## Tuning the density of V6GaGe (Pm-3) by changing the biaxial strain in the (001) plane

Suppose we need the density of V6GaGe (Pm-3) to be 6.89 g/cm³, to within 0.01 g/cm³. At which biaxial strain in the (001) plane does that happen? Calculations with MACE-MPA-0 in MACE can tell us. In this tutorial, the only settings we can run are -1, 0, +1 and +2 %.

The first calculation, at 0 %, gives 6.95 g/cm³. So far the value is too high. Since stretching a crystal usually lowers its density, the next setting should lie on the side this points to, so we try +2 %. It gives 6.80 g/cm³. A straight line through the last two runs reaches the target at about +0.8 %. The nearest available setting is +1 %, which gives 6.89 g/cm³. Here the result matches the target of 6.89 g/cm³ within the tolerance, and the search ends.